Finding the pressure that gives SnSiO4 (Cmmm) a chosen density

Task: find the pressure at which SnSiO4 (Cmmm) has a density of 5.875 g/cm³, give or take 0.009 g/cm³. Each run uses rigid-ion Morse in LAMMPS 22 Jul 2025. Bear in mind that the runs are limited to 0, 2, 4 and 8 GPa.

At 0 GPa, the starting point, the value is 5.787 g/cm³.

So far the value is too low. Since pressure raises the density, the search moves to 4 GPa. The result is 5.875 g/cm³.

This is within the tolerance, so the search ends.